## Locating a crystal with a given refractive index among crystals that contain arsenic

Here, 11 crystals that contain arsenic are candidates. One of them should have a refractive index of 2.241, within 0.050. The candidates are calculated one by one with PBE, using VASP 6.6.1.

Earlier calculations give the following values of band gap for the candidates.

```
candidate          band gap (eV)
CaNbAsO6 (P312)             2.30
TaPbAsO6 (P312)             1.49
Y2AsPO8 (I-4m2)             4.05
Al4As3P (P-43m)             1.38
AlAsO4 (I-4)                4.25
Al5GaAs5P (Pmm2)            1.32
K2Ca2AsP (P4mm)             1.47
Al3Ga3AsP5 (Pmm2)           1.42
BAs (wurtzite)              1.14
Al3As2P (I-4m2)             1.48
ScAlAs2 (P3m1)              1.52
```

The choice is guided by earlier results for crystals that contain arsenic. In these, a larger band gap mostly went with a lower refractive index. The first candidate is Al5GaAs5P. Its refractive index comes out as 3.152. Too high a value is found. Next comes CaNbAsO6, whose band gap is larger, at 2.30 eV. The result is 2.073. The value is too low. The next candidate, TaPbAsO6, has a smaller band gap (1.49 eV). For it, 2.217 is obtained. This crystal is accordingly the one looked for, and no further crystals are examined.